Strain along [110] under uniaxial stress needed to reach a target transverse strain in CdHgS2 (P-4m2)

The task is to find the strain along [110] under uniaxial stress at which CdHgS2 (P-4m2) has a transverse strain of 0.5 %, to within 0.1 %. The calculations use PBEsol in VASP 6.6.1. The data set covers the settings -2, -1, +1 and +2 % and no others.

We begin at +1 %, where the calculation gives -0.4 %. Because a crystal that is stretched in one direction usually shrinks across it, a result that is too low tells us which side to search on. The next run uses -1 % and gives 0.4 %. The value is within the tolerance, which completes the search after two runs.